**Dependence of the product of resistivity and mean free path of Pt2Si (I4/mmm) on pressure**

Calculations with VASP at the PBE level are used to find the pressure at which Pt2Si (I4/mmm) has a product of resistivity and mean free path of 10.793 ×10⁻¹⁶ Ω m² ± 0.030 ×10⁻¹⁶ Ω m². No runs are provided outside the set 0, 2.5, 5 and 10 GPa.

Starting value: 11.303 ×10⁻¹⁶ Ω m² at 0 GPa.

The search started at an end of the setting range. That run gave a value above the target, so the remaining candidates all lie on one side of it. 5 GPa is next and gives 10.983 ×10⁻¹⁶ Ω m².

A linear estimate based on the last two runs gives 8.0 GPa. The closest available setting is 10 GPa. It yields 10.774 ×10⁻¹⁶ Ω m².

The result matches 10.793 ×10⁻¹⁶ Ω m² within the tolerance. The search ends after three runs.